### The substitution energy of chlorine-doped crystals: a targeted search

This page records a search among 14 chlorine-doped crystals for a substitution energy of 6.538 eV (tolerance 0.200 eV). Each candidate was calculated individually with PBE as implemented in VASP. The distance to the site's neighbours of each candidate is known from earlier calculations and is listed in the table below.

| candidate | crystal structure | defect | mean distance to neighbours (Å) |
|---|---|---|---|
| ZnCdO2 | R3m | Cl-doped, cell of 28 atoms | 2.555 |
| ZnGeSeC | R3m | Cl-doped, cell of 28 atoms | 2.528 |
| Ba2ZrTiO6 | P4mm | Cl-doped, cell of 40 atoms | 2.486 |
| MgHgS2 | R3m | Cl-doped, cell of 28 atoms | 2.868 |
| Pd2Te2SeS | Pm | Cl-doped, cell of 24 atoms | 2.700 |
| Hf2CN | P4/mmm | Cl-doped, cell of 32 atoms | 2.524 |
| Mg2SeS | F-43m | Cl-doped, cell of 32 atoms | 2.694 |
| Si2N2O | Cmc2_1 | Cl-doped, cell of 30 atoms | 2.222 |
| AlGaO3 | Cm | Cl-doped, cell of 30 atoms | 2.285 |
| Hf2S | P6_3/mmc | Cl-doped, cell of 24 atoms | 2.692 |
| PbSe | rock salt | Cl-doped, cell of 32 atoms | 3.207 |
| MnB2 | P6/mmm | Cl-doped, cell of 24 atoms | 2.323 |
| Ti4C3N | R-3m | Cl-doped, cell of 32 atoms | 2.385 |
| Ba2LaNbO6 | C2/m | Cl-doped, cell of 30 atoms | 2.565 |

The selection is guided by earlier results for chlorine-doped crystals: in these, a larger distance to the site's neighbours mostly goes with a lower substitution energy. Starting with Cl-doped ZnCdO2, the result is 1.153 eV. The next candidate is Cl-doped Si2N2O, selected for its smaller distance to the site's neighbours of 2.222 Å, since the previous value was too low. Its result is 6.452 eV. Since the value is within the tolerance, this crystal is identified as the one sought, and no further candidates need to be examined.